# Finding a target ionisation energy among films with (110) faces that contain oxygen

The aim was to find, among 13 films with (110) faces that contain oxygen, one whose ionisation energy is 8.08 eV to within 0.20 eV. I used r2SCAN in the unnamed plane-wave code and calculated one candidate at a time. Earlier calculations give the mean nearest-neighbour distance of all candidates, as listed below.

| candidate | crystal structure | film | mean nearest-neighbour distance (Å) |
|---|---|---|---|
| TiO2(110) | Pbcn | 3.5 Å | 1.787 |
| ZnCdO2(110) | P4/mmm | 9.0 Å | 2.163 |
| ZrTiO4(110) | C2/m | 11.0 Å | 1.881 |
| MgZnO2(110) | P4/mmm | 8.5 Å | 2.106 |
| LaNbO4(110) | C2/c | 9.8 Å | 1.951 |
| SrZn2CdO4(110) | – | 9 Å, Sr at the surface | 2.148 |
| LaBiTe2O(110) | P4/nmm | 8.5 Å | 2.635 |
| MgZn2O3(110) | Cmc2_1 | 9.7 Å | 1.913 |
| Mg2As2O7(110) | C2/m | 5.2 Å | 1.739 |
| Ba4P2O(110) | Cmce | 9.7 Å | 2.792 |
| MgVO3(110) | Cmcm | 18.6 Å | 1.801 |
| Ba3ZnN2O(110) | P4/mmm | 14.4 Å | 2.269 |
| ZnO(110) | P4_2/mnm | 5.9 Å | 1.868 |

For films with (110) faces that contain oxygen, earlier results indicate that a larger mean nearest-neighbour distance mostly goes with a smaller value of ionisation energy, and I chose the candidates with this in mind.

My first calculation was for Ba4P2O(110). The result is 2.52 eV.

Too low, so I looked for a smaller mean nearest-neighbour distance and took ZrTiO4(110) (1.881 Å). The result is 7.33 eV.

A straight line through the last two results puts the target at a mean nearest-neighbour distance of about 1.739 Å. Of the remaining candidates, Mg2As2O7(110) comes nearest, at 1.739 Å. It gives 8.02 eV.

This is the crystal sought, with a value that matches 8.08 eV within the tolerance.